Finding a crystal with a target formation energy among crystals that contain aluminium

This section identifies a crystal among 10 crystals that contain aluminium whose formation energy equals -0.65 eV/atom within 0.03 eV/atom. Each candidate is calculated in turn with PBEsol in GPAW 26.7.0.

For every candidate, the mean atomic mass is already known and appears in the table below.

```
candidate            mean atomic mass (u)
AlRhIr (Pmmm)                      107.37
AlAsS4 (Cmmm)                       38.36
ScAlInN3 (Cm)                       38.13
Li2AlAuAs2 (R3m)                    64.61
HfAl2W3C2 (P3m1)                   101.00
Al4PN3 (P-43m)                      22.62
Al2CdS4 (spinel)                    42.09
Ta3Al3C5 (P6_3/mmc)                 62.17
Al2CdPt (P-3m1)                     90.36
Al3Rh (P4/mmm)                      45.96
```

The choice follows a trend from earlier results: among crystals that contain aluminium, a higher mean atomic mass mostly comes with a higher formation energy.

Al3Rh comes first, with a calculated formation energy of -0.48 eV/atom. This is too high, so we turn to a crystal with a lower mean atomic mass: ScAlInN3, with a mean atomic mass of 38.13 u, gives -1.02 eV/atom. A linear estimate from the last two results places the target near a mean atomic mass of 43.50 u. The nearest remaining candidate, Al2CdS4 with 42.09 u, yields -1.02 eV/atom. The results to date and the search rule narrow the mean atomic mass of the wanted crystal to the range from 42.09 u to 45.96 u. No candidate that we have not yet tried falls within it, so the search stops after three runs. The closest value comes from Al3Rh, at -0.48 eV/atom.